For MgAlInO4 (Imma), the effective hole mass is to be brought to 1.34 mₑ, within 0.01 mₑ, by choice of strain along [001] under uniaxial stress. Each run is a calculation with PBEsol in VASP. Only the following settings are available for calculation: -2, -1, 0, +1 and +2 %.

The search begins at 0 %, where the value is 1.41 mₑ. The value lies above the target. With only one run, the direction is unknown, so -2 % is tried next. It yields 1.34 mₑ. This meets the target 1.34 mₑ within the tolerance. The search ends, having taken two runs.